Picking a crystal with a given maximum zone-centre phonon frequency without LO shift from crystals that contain lithium

Using PBE in SIESTA 5.4.2, we calculate the maximum zone-centre phonon frequency without LO shift of 12 crystals that contain lithium one by one until one comes within 20 cm⁻¹ of 431 cm⁻¹. The table below lists the volume per atom for each candidate, as found in earlier calculations.

| candidate | volume per atom (Å³) |
|---|---|
| LiMgPt4 (P-6) | 15.23 |
| LiAg3I4 (C2/m) | 29.33 |
| LiTaO3 (R-3) | 11.54 |
| NaLiBi2O6 (R3) | 13.57 |
| Ca4Li2ZnCd (R-3m) | 27.49 |
| NaLiTa2O4 (P-3m1) | 10.49 |
| Li2HfNiS4 (P2/m) | 17.22 |
| SrLi2Ga2 (I4/mmm) | 22.41 |
| LiCrRu2 (Heusler) | 12.38 |
| LiHg (CsCl type) | 17.24 |
| Li2CdSn (Heusler) | 18.81 |
| Na6LiCuS4 (C2/m) | 23.14 |

In earlier results for crystals that contain lithium, the crystals with a lower maximum zone-centre phonon frequency without LO shift were mostly the ones with a larger volume per atom, so we use the volume per atom to guide the search.

Starting with NaLiTa2O4, we get 649 cm⁻¹. That is too high, so we pick a crystal with a larger volume per atom next: Li2CdSn, whose volume per atom is 18.81 Å³. It gives 339 cm⁻¹. A linear estimate based on the last two results lands at a volume per atom of about 16.34 Å³. The nearest remaining candidate, Li2HfNiS4 (17.22 Å³), gives 398 cm⁻¹. The result is below the target, so we move to a smaller volume per atom and try LiMgPt4, at 15.23 Å³. It gives 428 cm⁻¹. This is close enough to the target of 431 cm⁻¹, so the search ends with this crystal after four runs.